Candidate search for a specified volume per atom among crystals that contain magnesium

This search looked for a crystal among 12 crystals that contain magnesium whose volume per atom was 22.981 Å³ to within 0.700 Å³. Each candidate was calculated separately with LDA in VASP. Values of mean atomic mass, available in advance for all candidates, are listed here.

| candidate | mean atomic mass (u) |
|---|---|
| MgZrTiO5 (Cmc2_1) | 30.4 |
| Mg2Cd2SeS3 (Pmm2) | 56.1 |
| Mg2Zn3Te4Se (Imm2) | 83.4 |
| Mg2ZnO3 (P-3m1) | 27.0 |
| MgIn2GeO6 (P-6m2) | 42.3 |
| Mg2Sn (P-62m) | 55.8 |
| Mg5Te4S (R3m) | 66.4 |
| MgTe (P4_2/mnm) | 76.0 |
| MgCdSe2 (P-4m2) | 73.7 |
| MgWPb2O6 (Fm-3m) | 71.9 |
| MgTaPt2 (P4/mmm) | 148.9 |
| YMg4In (F-43m) | 50.2 |

Earlier results for crystals that contain magnesium showed that those with a higher mean atomic mass mostly had a larger volume per atom. This guided the choice of candidates.

The search began with Mg2ZnO3, whose volume per atom came out as 9.151 Å³. The result was below the target, so the next candidate had a higher mean atomic mass. This was Mg2Zn3Te4Se (83.4 u), which gave 27.856 Å³. A straight line through the last two results put the target at a mean atomic mass of about 68.7 u. Of the remaining candidates, Mg5Te4S came nearest, with 66.4 u, and it gave 30.186 Å³. With Mg5Te4S, the value went the wrong way despite the rule of thumb, so mean atomic mass was not the only factor. The search was continued. Being too high, the value called for a crystal with a lower mean atomic mass. MgIn2GeO6, at 42.3 u, was chosen and gave 11.513 Å³. A straight line through the last two results gave about 57.1 u for the mean atomic mass at the target. The candidate left closest to this was Mg2Cd2SeS3, at 56.1 u, and it gave 23.774 Å³. The last two results, joined by a straight line, suggested a mean atomic mass of about 55.2 u. The next run was therefore for Mg2Sn, at 55.8 u, and gave 22.299 Å³. This crystal was within the tolerance of the target, and the search ended after six runs.